I ran r2SCAN in GPAW to find the biaxial strain in its plane at which CrAsS4 (single layer) reaches an electron affinity of 5.598 eV. The tolerance was 0.004 eV. Any run would have to use one of 0, +0.75, +1.5 and +2.25 %.

The first run, at +1.5 %, gives 5.575 eV. That is too low. One run doesn't show which way to go, so I made a second one at 0 %. It gives 5.511 eV. A straight line through the last two runs reaches the target at about +2.04 %. The nearest available setting is +2.25 %, which gives 5.597 eV. That is close enough to the target of 5.598 eV, and I stopped there.